# Tuning the mean nearest-neighbour distance of B2AsN (P-4m2) through the pressure

For B2AsN (P-4m2), the aim is a mean nearest-neighbour distance of 1.7616 Å, within 0.0010 Å, and the quantity to be varied is the pressure. The calculations were carried out at the rev-vdW-DF2 level in CP2K 2026.2. Calculations are, however, available only at 0, 3, 6 and 9 GPa, so the answer must be drawn from these settings alone.

At 3 GPa, the calculation yields 1.7794 Å.

It is known that pressure usually brings the atoms closer together. As the result obtained so far is too high, the search moves accordingly to 9 GPa, where the value is 1.7617 Å. This falls within the tolerance, and the search concludes after two runs.